Using r2SCAN in GPAW 26.7.0, the effective electron mass is calculated for candidates from 13 sheets that contain tungsten in turn until one lies within 0.007 mₑ of 0.361 mₑ.

Earlier calculations give the band gap for every candidate, as shown in the following table.

| candidate | band gap (eV) |
|---|---|
| WMo3Se2S6 | 1.639 |
| W2Mo2Te4SeS3 | 1.205 |
| W2TeS3 | 1.620 |
| W2MoSe2S4 | 1.743 |
| W2TeSe3 | 1.502 |
| WMoTe2Se2 | 1.359 |
| WMo3Se6S2 | 1.562 |
| WMoTe2SeS | 1.259 |
| W2SeS3 | 1.849 |
| W2MoTe4Se2 | 1.224 |
| W2MoTe2Se2S2 | 1.484 |
| W3MoSe6S2 | 1.629 |
| W3MoSe2S6 | 1.746 |

The candidates are sheets that contain tungsten. For such sheets that contain tungsten, earlier results link a larger band gap with a smaller effective electron mass in most cases. The choice relies on this link. The first candidate is W2SeS3, with an effective electron mass of 0.312 mₑ. The result is too low, so the next candidate has a smaller band gap: WMo3Se2S6, at 1.639 eV. It gives 0.429 mₑ. On a linear estimate, the target corresponds to a band gap of about 1.761 eV. Among the candidates not yet tried, W3MoSe2S6 is closest with 1.746 eV. Its result is 0.363 mₑ. The result matches the target of 0.361 mₑ within the tolerance, so this crystal is the one sought.